Setting the shortest interatomic distance of Au (fcc) by adjusting the isotropic strain

Problem: find the isotropic strain for which the shortest interatomic distance of Au (fcc) is 2.842 Å, within 0.004 Å. Method: calculations with r2SCAN, carried out in the unnamed code. The available settings are -3, -2.5, -2, -1.5, -1, -0.5 and 0 %, and no other values can be run.

We start at -1 %. The result is 2.887 Å. It is known that stretching the lattice lengthens the bonds. Since the value so far is too high, this points the search toward -2.5 %, and that setting gives 2.844 Å. That result is close enough to 2.842 Å, and the search stops after two runs.